The aim here is to find at which strain along [100] under uniaxial stress the density of PdPtSi (Amm2) comes to 12.993 g/cm³, within 0.006 g/cm³. I answer this with PBEsol calculations in VASP 6.6.1. Calculations can be carried out only at the following settings: -1.5, 0, +1.5 and +3 %.

The first run, at +3 %, gave 12.876 g/cm³.
Given that stretching a crystal usually lowers its density, and that the value so far was too low, the appropriate next setting was 0 %. At this setting I found 12.950 g/cm³.
A linear estimate from the last two runs places the target near -1.7 %. I therefore ran at -1.5 %, the closest setting available, and obtained 12.991 g/cm³.
The result agrees with the target within the tolerance, and the search was complete after three runs.